We look for the biaxial strain in the (110) plane that brings the minimum direct gap of RbKIBr (P4/mmm) to 5.92 eV. A deviation of 0.01 eV is allowed. The method is PBE0@PBE, in GPAW. The crystal structures were relaxed beforehand with a different method, PBEsol. We can run the calculation at -1.6, -0.8, 0, +0.8 and +1.6 % only.

Start at +0.8 %. The result is 5.85 eV. Too low, and one run gives no direction. A second run follows at −0.8 %. It gives 5.92 eV. That is close enough. The search took two runs.